Tuning the strain normal to the plane of PbTiO3 (P4mm) by biaxial strain in the (110) plane

Question: at which biaxial strain in the (110) plane does the strain normal to the plane of PbTiO3 (P4mm) reach -0.44 %, within 0.09 %? The answer is obtained from PBEsol calculations in Quantum ESPRESSO. Calculations are available only at -1.6, -0.8, +0.8 and +1.6 %.

An initial calculation at -1.6 % gives 0.91 %. The result is too high. The next setting, -0.8 %, was taken on the side indicated by the fact that a crystal that is stretched in a plane usually gets thinner across it. It gave 0.45 %.

By a linear estimate from the two latest runs, the target lies at about +0.75 %. The run is made at +0.8 %, the nearest possible setting, and gives -0.41 %. The run at +0.8 % gives -0.41 %, which is within tolerance. The search is complete.